Which of the crystals that contain yttrium has the wanted elastic constant C33

Which of 11 crystals that contain yttrium has an elastic constant C33 of 68.57 GPa, within 10.00 GPa? The elastic constant C33 is calculated with LDA in VASP 6.6.1, one candidate at a time.

Earlier calculations give the volume per atom for each candidate. The values are listed below.

| candidate | volume per atom (Å³) |
|---|---|
| RbYTe2 (R-3m) | 34.695 |
| Y3InN4 (R-3m) | 13.542 |
| Y3AlN4 (R-3m) | 12.545 |
| La2YAlO6 (R-3) | 12.553 |
| Y3GaN4 (R-3m) | 12.763 |
| YSc2InN4 (P4/mmm) | 12.123 |
| YAgSe2 (P3m1) | 24.475 |
| YAl3O6 (R3) | 9.375 |
| NaYS2 (R-3m) | 21.270 |
| LuYO3 (P3m1) | 12.365 |
| YInAg2Se4 (I-4) | 27.372 |

For crystals that contain yttrium, volume per atom and elastic constant C33 mostly move in opposite directions in earlier results. A larger volume per atom thus points to a lower elastic constant C33. This rule is limited to crystals that contain yttrium. First comes La2YAlO6. The calculated elastic constant C33 is 268.15 GPa. Since the result is too high, the next choice is YAgSe2, with a larger volume per atom of 24.475 Å³. The calculation gives 98.32 GPa. A straight line through the two latest results hits the target at a volume per atom of roughly 26.563 Å³. The best match left is YInAg2Se4 with 27.372 Å³. Its value is 73.36 GPa. Its result meets the target of 68.57 GPa. This crystal is the answer.